### Finding a crystal with a chosen effective electron mass among crystals of space group Imma that contain oxygen

This section searches 8 crystals of space group Imma that contain oxygen for one with an effective electron mass of 0.247 mₑ. A deviation of 0.020 mₑ is allowed. Each candidate is calculated separately with r2SCAN in VASP.

Earlier calculations provide the minimum direct gap of all candidates. These values are listed below.

```
candidate	minimum direct gap (eV)
MgGa2O4	3.43
BaTi2SnO7	1.70
MgAlInO4	3.38
Ca3SiO	0.32
LaAlO3	4.31
Cd2SnO4	0.82
YAlO3	4.95
ScAlO3	4.00
```

The choice of candidate follows earlier results. For crystals of space group Imma that contain oxygen, the minimum direct gap and the effective electron mass mostly rise together.

1. The first candidate is Ca3SiO. Its effective electron mass comes out as 0.083 mₑ.
2. The last result is below the target. So I looked for a larger minimum direct gap. BaTi2SnO7 has a minimum direct gap of 1.70 eV and gives 0.475 mₑ.
3. A straight line through the last two results puts the target at a minimum direct gap of about 0.90 eV. Of the remaining candidates, Cd2SnO4 comes nearest, with 0.82 eV. It gives 0.199 mₑ.

After three runs, no matching crystal was found. The search rule and the earlier results set the expected minimum direct gap between 0.82 eV and 1.70 eV. However, no untried candidate has a minimum direct gap in this interval. The nearest result belongs to Cd2SnO4, with a value of 0.199 mₑ.